At what pressure does the lattice parameter a of B6P (R-3m) reach 5.9783 Å, to within 0.0020 Å? This question is addressed here by calculations with PBE in VASP. The set of settings at which calculations were possible is limited to 0, 1.5, 3 and 4.5 GPa.

A first run is made at 0 GPa, giving 5.9927 Å. At this stage the result is too high. It is known that pressure usually shortens the lattice parameters, and the search therefore moves to 3 GPa. This setting gives 5.9657 Å.

The last two results, joined by a straight line, indicate a setting of about 1.6 GPa. The next run uses the closest available value, 1.5 GPa, and gives 5.9790 Å. The target is thus reached within the tolerance, and the search ends here.